Screening crystals of space group Cm that contain tin by their mean nearest-neighbour distance

The goal is a mean nearest-neighbour distance of 2.457 Å, within 0.020 Å, found among 12 crystals of space group Cm that contain tin. The mean nearest-neighbour distance of each candidate is calculated in turn with rev-vdW-DF2 in CP2K.

The mean atomic mass of each candidate is known in advance and listed here.

| candidate | mean atomic mass (u) |
|---|---|
| Si6GeSn3C2 | 52 |
| Si2SnC | 47 |
| NbW2Si5Sn | 80 |
| W2Sn2SeS7 | 76 |
| Mo3SnTe6Se2 | 111 |
| HfSnSeS3 | 79 |
| Si3SnC2 | 38 |
| Si6Ge3Sn2C | 53 |
| Si2Ge7Sn3 | 77 |
| Si3Ge2Sn | 58 |
| SnSeS | 77 |
| NbSnSe2S2 | 72 |

The choice is guided by earlier results for crystals of space group Cm that contain tin. There, crystals with a higher mean atomic mass mostly had a larger mean nearest-neighbour distance.

The first candidate is HfSnSeS3. Its mean nearest-neighbour distance comes out at 2.581 Å.

The result is too high. We move to NbSnSe2S2, whose mean atomic mass is lower at 72 u, and get 2.575 Å.

That is too high, so next is a crystal with a lower mean atomic mass. This is Si6Ge3Sn2C, at 53 u, and it gives 2.305 Å.

The linear estimate is a mean atomic mass of about 64 u. Si3Ge2Sn, whose mean atomic mass is 58 u, comes nearest and gives 2.449 Å.

Found it after four runs. The search ends.